Among 13 crystals that contain nitrogen, which one reaches a minimum direct gap of 3.11 eV within 0.10 eV? HSE06 calculations in VASP test one candidate at a time. Before these calculations, the structures had been relaxed with PBEsol. The table lists the known mean atomic mass of every candidate.

| candidate | structure | mean atomic mass (u) |
|---|---|---|
| ScAlInN3 | Imm2 | 38.13 |
| GaN | zinc blende | 41.87 |
| Zn2NCl | P3m1 | 45.05 |
| Sc6AlInN8 | P-42m | 32.72 |
| ScGaN2O8 | P-4 | 22.56 |
| ScAl2N3 | I-4m2 | 23.49 |
| Sc3Ga2InN6 | P3m1 | 39.43 |
| InAlN2 | I-42d | 42.45 |
| GaInN2 | R-3m | 53.14 |
| LuAl3N4 | P3m1 | 38.99 |
| Ga2InN3 | P3m1 | 49.38 |
| ScAl2Ga3N6 | P31m | 32.68 |
| InB3N4 | P-43m | 25.41 |

Among crystals that contain nitrogen, a higher mean atomic mass has mostly gone with a smaller minimum direct gap in earlier results, and the search uses this as a guide. For the first candidate, ScGaN2O8, the minimum direct gap comes out as 6.11 eV. To lower the result, a crystal with a higher mean atomic mass is taken: Zn2NCl (45.05 u). Its result is 1.17 eV. A linear estimate from the last two results points to a mean atomic mass of about 36.22 u. The closest remaining candidate is ScAlInN3, at 38.13 u, which gives 3.36 eV. A straight line through the last two results puts the target at a mean atomic mass of about 38.92 u. Of the crystals left, LuAl3N4 comes nearest (38.99 u) and gives 4.19 eV. Against the rule of thumb, LuAl3N4 moved the result away from the target. The mean atomic mass alone does not decide the outcome. To lower the result, a crystal with a higher mean atomic mass is taken: InAlN2 (42.45 u). Its result is 2.58 eV. The last two results, joined by a straight line, call for a mean atomic mass near 41.31 u. Among those left, GaN (41.87 u) is closest. It gives 3.05 eV. This crystal meets the target of 3.11 eV within the tolerance and is the one that was looked for.